### A crystal with a target Young's modulus among crystals of space group P3m1

Among 12 crystals of space group P3m1, a crystal with a Young's modulus of 228 GPa is sought, with a tolerance of 9 GPa. Each candidate is calculated in turn, using MACE-MPA-0 in MACE.

Earlier calculations give the mean nearest-neighbour distance of every candidate. These values are collected in the table below.

```
candidate    mean nearest-neighbour distance (Å)
HfWN                                       2.168
CaAlCuSb2                                  2.745
SiGe11                                     2.458
Al2In4Sb3P3                                2.593
MgHgS2                                     2.506
Si5Pb                                      2.419
HfNbWC3                                    2.228
AlIn2As2P                                  2.535
HfTa3P2C2                                  2.359
LiCrAsI                                    2.696
Si2PbC3                                    1.962
ZrHfTiS6                                   2.537
```

Earlier results for crystals of space group P3m1 show that those with a larger mean nearest-neighbour distance mostly have a lower Young's modulus. This guides the choice of candidates.

Beginning with HfWN, the calculated Young's modulus is 158 GPa. A result that is too low calls for a smaller mean nearest-neighbour distance. The candidate Si2PbC3 has 1.962 Å. It yields 232 GPa. Si2PbC3 gives 232 GPa, which meets the target. In total, two runs were needed.